The search covers 11 crystals that contain molybdenum and looks for a maximum zone-centre phonon frequency without LO shift of 441.42 cm⁻¹ within 3.00 cm⁻¹. Each candidate is calculated in turn with GFN1-xTB in tblite 0.8.0.

The bulk modulus of every candidate is known from earlier calculations and is listed below.

| candidate | structure | bulk modulus (GPa) |
|---|---|---|
| W2Mo2TeS7 | P3m1 | 64.53 |
| NbW2MoS8 | P-6m2 | 58.47 |
| WMoSe2S2 | P-6m2 | 53.84 |
| NbW2MoS8 | P3m1 | 58.31 |
| W2Mo2SeS7 | Pm | 57.03 |
| Ti5MoC6 | C2/m | 252.93 |
| WMoSe3S | Cm | 52.22 |
| WMoSe4 | P-6m2 | 49.24 |
| WMo4S10 | Cm | 54.40 |
| TaW2MoS8 | P-6m2 | 60.44 |
| WMoSe2S2 | P3m1 | 55.57 |

For crystals that contain molybdenum, the maximum zone-centre phonon frequency without LO shift is mostly higher where the bulk modulus is higher, according to earlier results. The next candidate is chosen on this basis.

1. Starting with WMo4S10, the result is 418.09 cm⁻¹.
2. Too low. A candidate with a higher bulk modulus is next, W2Mo2TeS7 (64.53 GPa), which gives 447.82 cm⁻¹.
3. The result lies above the target, so the search moves to a lower bulk modulus. NbW2MoS8 (P-6m2), at 58.47 GPa, gives 441.28 cm⁻¹.

The search stops here, since this crystal matches 441.42 cm⁻¹.